Target: a density of 7.693 g/cm³ ± 0.200 g/cm³. Candidates: 9 crystals that contain niobium. Method: PET-OMAD-S, UPET 0.3.1, one candidate per run.

The candidates with their known mean atomic mass are as follows.

| candidate | mean atomic mass (u) |
|---|---|
| Zr3NbC4 (Pm-3m) | 51.83 |
| Ti3NbH8 (Pm-3m) | 20.38 |
| Nb2O5 (I4/mmm) | 37.97 |
| Nb6C5 (C2/m) | 56.14 |
| TaNbRuW (F-43m) | 139.69 |
| ScNbSi4 (F222) | 41.70 |
| Ti2Ta2NbC5 (Imm2) | 61.06 |
| Ti5Nb (Cm) | 55.37 |
| TaNbV2Si4 (Pmmm) | 61.01 |

Within crystals that contain niobium, the mean atomic mass and the density have so far tended to rise together, those with a higher mean atomic mass mostly having a higher density. This informs the selection. The first candidate is Ti5Nb, and its density comes out at 5.466 g/cm³. Since the value lies below the target, Ti2Ta2NbC5 is chosen for its higher mean atomic mass of 61.06 u. Its result is 9.605 g/cm³. The result exceeds the target. The next candidate therefore has a lower mean atomic mass: Nb6C5 (56.14 u), which gives 7.792 g/cm³. This is the crystal that was sought, and the search ends.